### Search among crystals of space group C2/m that contain nitrogen for a given density of states near the Fermi level

The question is which of 9 crystals of space group C2/m that contain nitrogen has a density of states near the Fermi level of 0.35 states/eV per atom, within 0.01 states/eV per atom. The density of states near the Fermi level is calculated for one candidate at a time with PBE in Quantum ESPRESSO. Earlier calculations give the mean nearest-neighbour distance of each candidate, as listed below.

| candidate | mean nearest-neighbour distance (Å) |
|---|---|
| Zr2TiNbN4 | 2.1983 |
| Zr4TiN5 | 2.2340 |
| ZrTi3N4 | 2.1158 |
| Ti5C2N3 | 2.1310 |
| Nb4SiCN2 | 2.2014 |
| ZrTi2Mo2N5 | 2.0838 |
| Zr2Ti2NbN5 | 2.1419 |
| Zr4HfN5 | 2.2706 |
| Zr2HfTi2N5 | 2.1887 |

The choice draws on earlier results for crystals of space group C2/m that contain nitrogen: those with a larger mean nearest-neighbour distance mostly show a lower density of states near the Fermi level.

Starting with Zr2HfTi2N5, the calculation gives 0.40 states/eV per atom. The value lies above the target, so the search turns to a larger mean nearest-neighbour distance and takes Zr4HfN5, at 2.2706 Å. This gives 0.34 states/eV per atom. Here the search stops, since this crystal meets the target within the tolerance.